# Searching for a wanted effective hole mass across crystals of four elements

The task is to pick, from 12 crystals of four elements, a crystal whose effective hole mass is 1.28 mₑ, give or take 0.08 mₑ. Each candidate is calculated in turn with PBE, using CP2K 2026.2. Before these calculations, the crystal structures had been relaxed with r2SCAN.

For each candidate, the band gap is already known from earlier calculations. The table that follows lists them.

| candidate | structure | band gap (eV) |
|---|---|---|
| Mg2Cd4Se3S3 | P3m1 | 1.065 |
| YScAlN3 | Pm | 0.593 |
| LaLu2AlO6 | R3 | 3.900 |
| AlGaBN3 | P3m1 | 2.897 |
| Si2GeSnO8 | P3m1 | 2.998 |
| CaCd3C4O12 | P-1 | 3.118 |
| BaZr2PbO6 | I-42m | 3.320 |
| ZrSiGe2O6 | Amm2 | 2.669 |
| SrTiAl2O6 | I-42m | 1.400 |
| Zn2Cd4Se3S3 | P3m1 | 0.727 |
| KTiTlF6 | P3m1 | 3.700 |
| Sr2HfPbO6 | Fm-3m | 2.653 |

Among crystals of four elements, a larger band gap mostly goes together with a larger effective hole mass, as earlier results show. This gives us a useful hint for choosing the next candidate. Our first choice is CaCd3C4O12, and the calculation gives 2.92 mₑ. The result is above the target. Moving to a smaller band gap leads to Mg2Cd4Se3S3, whose band gap is 1.065 eV. The calculation gives 0.40 mₑ. The last two results define a straight line, and that line meets the target at a band gap of about 1.782 eV. Of the remaining candidates, SrTiAl2O6, with 1.400 eV, is the best match. It gives 1.03 mₑ. Since the value is too low, a crystal with a larger band gap is chosen next. This is Sr2HfPbO6, with 2.653 eV, and it gives 1.27 mₑ. We can stop here: this crystal meets the target of 1.28 mₑ.